### Target density among crystals that contain oxygen

The task is to find, among 11 crystals that contain oxygen, a crystal with a density of 6.611 g/cm³, within 0.200 g/cm³. Candidates are calculated one at a time with r2SCAN+D3(BJ) in the unnamed code.

Each candidate is listed below with its mean atomic mass, which is already known.

```
candidate  structure  mean atomic mass (u)
La2O3          P-3m1                 65.16
ZrO2        P4_2/nmc                 41.07
TiO2        I4_1/amd                 26.62
H3C4S2NO         P-1                 13.20
Ta2O5           Pmmn                 63.13
HfSiO4      I4_1/amd                 45.10
CO2             R-3c                 14.67
MgZn2O3         P3m1                 33.84
InGaZnO4         R3m                 44.85
IrO2          rutile                 74.74
Al2O3           R-3c                 20.39
```

Among crystals that contain oxygen, those with a higher mean atomic mass have mostly had a higher density in earlier results, and the search uses this as a guide. First, TiO2 is calculated. Its density is 3.909 g/cm³. The result is too low. The next candidate, HfSiO4, has a higher mean atomic mass (45.10 u) and gives 6.993 g/cm³. The linear estimate from the last two results is a mean atomic mass of about 42.81 u. ZrO2, with 41.07 u, is the nearest remaining candidate. Its result is 6.095 g/cm³. Drawing a straight line through the two latest results gives a mean atomic mass of roughly 43.39 u. Among the candidates left, InGaZnO4 (44.85 u) is closest and gives 6.446 g/cm³. This lies inside the tolerance, which identifies this crystal as the one sought.